## Selecting a crystal by minimum direct gap from crystals of two elements

Candidates come from a set of 16 crystals of two elements, and PW91 calculations in FLEUR give the minimum direct gap of each in turn until one reaches 6.6 eV, within 0.2 eV. All calculations use structures relaxed beforehand with PBE.

We already know the mean atomic mass of each candidate. The values follow.

| candidate | mean atomic mass (u) |
|---|---|
| SiC (zinc blende) | 20.05 |
| AlH3 (R-3c) | 7.50 |
| YN (rock salt) | 51.46 |
| ZnTe (wurtzite) | 96.49 |
| Li3Sb (P6_3/mmc) | 35.65 |
| SiGe (zinc blende) | 50.36 |
| CdF2 (rutile) | 50.14 |
| GeO2 (Pbcn) | 34.88 |
| GaN (wurtzite) | 41.87 |
| BP (zinc blende) | 20.89 |
| ScF3 (ReO3 type) | 25.49 |
| RuSi (zinc blende) | 64.58 |
| InP (wurtzite) | 72.90 |
| La2O3 (P-3m1) | 65.16 |
| TiO2 (rutile) | 26.62 |
| GaP (zinc blende) | 50.35 |

The choice follows a trend in earlier results for crystals of two elements: where the mean atomic mass is higher, the minimum direct gap is mostly smaller. For the first candidate, La2O3, the calculation yields a minimum direct gap of 4.0 eV. Too low, so we turn to ScF3, whose mean atomic mass of 25.49 u is lower. It gives 6.6 eV. This crystal matches the target of 6.6 eV, so no further candidate is needed.